The search looked for an electron affinity of 4.032 eV, within 0.090 eV, among 10 films that contain oxygen. Each candidate was calculated in turn in the unnamed code at the r2SCAN level. The geometries used here came from an earlier relaxation with PBE.

The following table lists the band gap of every candidate, as obtained in earlier calculations.

```json
[
  {"candidate": "MgZn3CdGeO6(10-10)", "crystal structure": "–", "film": "10 Å, Ge at the surface", "band gap (eV)": 1.63},
  {"candidate": "MgCoO2(100)", "crystal structure": "Pmn2_1", "film": "8.2 Å", "band gap (eV)": 0.88},
  {"candidate": "TiVO4(100)", "crystal structure": "I-4m2", "film": "3.8 Å", "band gap (eV)": 0.31},
  {"candidate": "Zn4CdO5(10-10)", "crystal structure": "–", "film": "14 Å, Cd at the surface", "band gap (eV)": 0.79},
  {"candidate": "TaAlN2O(010)", "crystal structure": "Cc", "film": "12.2 Å", "band gap (eV)": 1.77},
  {"candidate": "TiWO5(100)", "crystal structure": "Pmn2_1", "film": "9.5 Å", "band gap (eV)": 1.52},
  {"candidate": "Ta2O5(010)", "crystal structure": "Pmmn", "film": "6.6 Å", "band gap (eV)": 2.43},
  {"candidate": "Mg2ZnO3(001)", "crystal structure": "Immm", "film": "18.2 Å", "band gap (eV)": 2.02},
  {"candidate": "Mg3Zn4Cd2O9(010)", "crystal structure": "–", "film": "15 Å, Cd at the surface", "band gap (eV)": 1.30},
  {"candidate": "Cu2P2O7(110)", "crystal structure": "C2/m", "film": "15.6 Å", "band gap (eV)": 0.51}
]
```

In earlier results for films that contain oxygen, those with a larger band gap tended to have a smaller electron affinity. Candidates were chosen with this in mind.

The calculation for TaAlN2O(010), the starting candidate, gave 3.500 eV. The value lay below the target, so TiWO5(100), with a smaller band gap (1.52 eV), followed. It gave 5.389 eV. Drawing a straight line through the previous two results pointed to a band gap of about 1.70 eV. Among those left, MgZn3CdGeO6(10-10) (1.63 eV) was closest. Its result was 4.266 eV. The search stopped at this point. Its guiding rule, applied to the results obtained so far, pointed to a band gap between 1.63 eV and 1.77 eV. No untried candidate had a band gap in that interval. The nearest value found was 4.266 eV, for MgZn3CdGeO6(10-10).